Question: at which pressure does the lattice parameter a of GaInBi2O6 (P-6m2) reach 3.7059 Å, within 0.0030 Å? Calculations with WC in SIESTA answer it. Runs are possible only at 0, 1.5, 3 and 6 GPa.

The first run, at 0 GPa, gives 3.7186 Å. With the value too high, the search turns to 3 GPa, because pressure usually shortens the lattice parameters. The run gives 3.6917 Å. A straight line through the last two runs reaches the target near 1.4 GPa. The nearest available setting is 1.5 GPa, which gives 3.7049 Å. This lies within the tolerance, so the search ends after three runs.